The aim here is to find the biaxial strain in the (001) plane for which GaSb (zinc blende) has a c-axis lattice thermal conductivity at 300 K of 39.09 W/(m K), within 0.20 W/(m K), using r2SCAN calculations in the unnamed code. Runs are limited to -2, -1, +1 and +2 %, and no intermediate settings are available.

The initial calculation at −1 % yields 38.70 W/(m K). Because this is below the target and one run cannot show the trend, a second run at −2 % is needed. It yields 39.17 W/(m K).

The result is within the tolerance of the target value, so no further runs are needed. Interpolated between the calculated points, 39.09 W/(m K) is reached at about −1.83 %.